### Which of the films with (11-20) faces reaches the wanted electron affinity

Task: among 8 films with (11-20) faces, find one whose electron affinity is 4.17 eV, within 0.10 eV. The electron affinity comes from PBEsol calculations in VASP, done one at a time. The table below gives the band gap of every candidate, taken from earlier calculations.

```
candidate          crystal structure    film  band gap (eV)
LaCuO2(11-20)                   R-3m   5.7 Å          1.745
BaNiO3(11-20)                 P6_3mc  11.2 Å          0.617
CdPb4Te4S(11-20)                 R3m   8.8 Å          0.964
LaAgO2(11-20)                   R-3m   5.7 Å          2.187
Sn2Pb3Se4S(11-20)                R3m   4.2 Å          1.282
Ga2PN(11-20)                    P3m1   7.0 Å          1.088
Mg3HgTe3S(11-20)                P3m1   4.5 Å          2.408
GaAlAs2(11-20)                   R3m  18.0 Å          0.806
```

In films with (11-20) faces, as earlier results show, the electron affinity mostly falls as the band gap rises: a larger band gap goes with a smaller electron affinity. This guides the search.

1. The search starts with LaAgO2(11-20), which gives 1.68 eV.
2. The result is below the target. A crystal with a smaller band gap is next, BaNiO3(11-20) at 0.617 eV, and it gives 4.14 eV.

This crystal meets the target, which ends the search after two runs.